I looked for the pressure at which Al4Ni5Cu3 (P3m1) has a density of 7.604 g/cm³, within 0.030 g/cm³. The runs used PBEsol in GPAW 26.7.0. The calculations can only be done at 0, 5, 10, 15 and 20 GPa, so those are the values to pick from.

The first run, at 0 GPa, gave 7.060 g/cm³. The value is too low. From physics, pressure raises the density. So the next run uses 10 GPa. The result is 7.431 g/cm³.

A straight line through the last two runs reaches the target at about 14.7 GPa. The nearest available setting is 15 GPa. It gave 7.596 g/cm³. This lies within the tolerance of the target. The search took three runs.

For reference, this is the full list of runs in the order they were done.

\begin{tabular}{lr}
\hline
pressure (GPa) & density (g/cm³) \\
\hline
0 & 7.060 \\
10 & 7.431 \\
15 & 7.596 \\
\hline
\end{tabular}